For Ag (fcc), the question is which pressure brings the change in volume per atom to -7.554 %, within 0.400 %. Runs with r2SCAN in the unnamed code settle it. We are restricted to the settings 5, 10, 15 and 20 GPa, since these are the only ones for which calculations can be run.

At 15 GPa, the starting point, the result is -10.128 %. Too low, then. To learn which way the value moves, a second run is made at 20 GPa, yielding -12.397 %. Drawing a straight line through the last two results, we expect the target at about 9.3 GPa. The closest setting we can use is 10 GPa. It gives -7.468 %. The target of -7.554 % is thus met within the tolerance, and the search ends.